# Worked exercise: searching crystals of three elements for a given mean nearest-neighbour distance

Our target is a mean nearest-neighbour distance of 2.2320 Å, with a tolerance of 0.0300 Å. The candidates are 9 crystals of three elements. We compute their mean nearest-neighbour distances one by one with r2SCAN in VASP. We already have the mean atomic mass for each crystal. It is shown in the table.

| candidate | mean atomic mass (u) |
|---|---|
| CsCN (Amm2) | 52.98 |
| LiTaO3 (cubic perovskite) | 47.18 |
| CuPbS2 (P4/mmm) | 83.72 |
| ScRh3B (Pm-3m) | 72.90 |
| SiSn3O8 (C2/m) | 42.68 |
| BaNbO3 (cubic perovskite) | 55.65 |
| CaZrO3 (Pnma) | 35.86 |
| TaWMo3 (Cm) | 130.53 |
| Hf3Si3N8 (R3) | 52.27 |

Earlier results give us a guide for crystals of three elements. The mean atomic mass and the mean nearest-neighbour distance mostly rise together in them. So a higher mean atomic mass points to a larger mean nearest-neighbour distance.

The first candidate is Hf3Si3N8. Its mean nearest-neighbour distance comes out as 1.7951 Å.

The last result lies below the target. We pick CuPbS2, since its mean atomic mass of 83.72 u is higher. Its result is 2.6651 Å.

A linear estimate from the last two results suggests a mean atomic mass of about 68.06 u. Among those left, ScRh3B is nearest, at 72.90 u. Its result is 2.2178 Å.

The result agrees with the target 2.2320 Å within the tolerance. The search ends with this crystal after three runs.